This entry looks for the pressure at which Rb2WCl6 (Fm-3m) has a density of states near the Fermi level of 1.28 states/eV per atom, within 0.01 states/eV per atom. The runs use PBE in VASP. Only 0, 0.5, 1, 1.5 and 2 GPa can be used as settings.

The search starts at 0 GPa. The result there is 1.34 states/eV per atom. The search began at the end of the range. That first value was too high. So the remaining settings all lie on one side. Next comes 1 GPa, which gives 1.24 states/eV per atom. A linear estimate from the last two runs puts the target near 0.60 GPa. The run is made at 0.5 GPa, the closest available setting. The result is 1.28 states/eV per atom. This lies close enough to the target of 1.28 states/eV per atom. The search stops after three runs.